Finding a crystal with a target transverse speed of sound among crystals of three elements

Which of 11 crystals of three elements has a transverse speed of sound of 5.12 km/s, within 0.10 km/s? The transverse speed of sound is computed one candidate at a time with BEEF-vdW in VASP 6.6.1. The volume per atom of every candidate is already known from previous calculations:

```
candidate         structure  volume per atom (Å³)
YGaO3      cubic perovskite                 11.35
TaCuRu2             Heusler                 14.63
AlCuTe2               I-42d                 28.69
InAgS2                I-42d                 25.91
TlAgS2                I-42d                 27.30
TaV3C4                Pm-3m                  9.69
Y3InO                 Pm-3m                 22.11
Ca3SiO                Pm-3m                 21.23
Hf3CdN4               Pm-3m                 12.15
Fe2CoPb               F-43m                 14.52
Zr2AlB6                R-3m                  9.81
```

Going by past results for crystals of three elements, those with a larger volume per atom mostly show a lower transverse speed of sound, and the candidate is chosen accordingly. I started with YGaO3. Its transverse speed of sound comes out as 4.08 km/s. Fell short. Next, TaV3C4, whose volume per atom is smaller at 9.69 Å³, gives 5.11 km/s. So this one matches 5.12 km/s, and the search ends here.